I ask which of 14 crystals that contain rubidium has a band gap of 0.657 eV, within 0.100 eV, and calculate the band gap one candidate at a time with SCAN in VASP. For the crystal structures, I relied on a prior relaxation performed with r2SCAN.

I use the known mean atomic mass of the candidates, given below, to guide the search.

```
candidate	structure	mean atomic mass (u)
RbIn6Au4	P-6m2	142.0
CsRb3As4O8	Pm	51.1
RbSrAu10	P6/mmm	178.6
Rb2PdBr6	Fm-3m	84.1
Rb2KAsCl6	Fm-3m	49.8
RbCuO	I4/mmm	55.0
CsRbGa2S4	C2	60.8
Rb3SbBr6	Fm-3m	85.8
RbC8	Fddd	20.2
RbAgSe	half-Heusler	90.8
CsRbPdBr6	F-43m	89.4
RbIn6Ni4	P-6m2	91.7
RbNaSe	half-Heusler	62.5
Rb2CoF6	Fm-3m	38.2
```

In earlier results for crystals that contain rubidium, candidates with a higher mean atomic mass mostly showed a smaller band gap. I choose the next candidate accordingly.

1. For the first candidate, RbSrAu10, the calculation gives 0.000 eV.
2. The result falls short of the target. I therefore choose RbIn6Ni4, whose mean atomic mass is lower at 91.7 u, and obtain 0.000 eV.
3. Since the value is too low, the next candidate should have a lower mean atomic mass. I take RbNaSe (62.5 u), which yields 2.223 eV.
4. A straight line through the last two results puts the target at a mean atomic mass of about 83.1 u. Of the remaining candidates, Rb2PdBr6 (84.1 u) comes closest and gives 0.750 eV.

The value agrees with 0.657 eV within the tolerance, so this crystal is the answer to the search.